# Finding the strain along [0001] under uniaxial stress that gives Zr (hcp) a chosen mean nearest-neighbour distance

Our task is to find the strain along [0001] under uniaxial stress for which the mean nearest-neighbour distance of Zr (hcp) comes to 3.2108 Å, allowing a deviation of 0.0010 Å. The calculations are done with PBE in SIESTA. Runs were not possible at arbitrary settings. We could use -0.5, 0, +0.5 and +1 % and no others.

To start, we try 0 %, which gives 3.1926 Å.

The result so far is too low. Since stretching a crystal usually moves its atoms apart, the next setting should lie on the side that corrects this, so we ran +0.5 %, which gave 3.2014 Å.

Drawing a straight line through the last two results, we expect the target near +1.03 %. We take the closest setting we can, +1 %, and get 3.2102 Å.

That is close enough to the target of 3.2108 Å, and no further runs were needed. In total the search took three runs.

The next table gathers the runs from this section in the sequence in which they were done.

```
strain (%)  mean nearest-neighbour distance (Å)
0                                        3.1926
0.5                                      3.2014
1                                        3.2102
```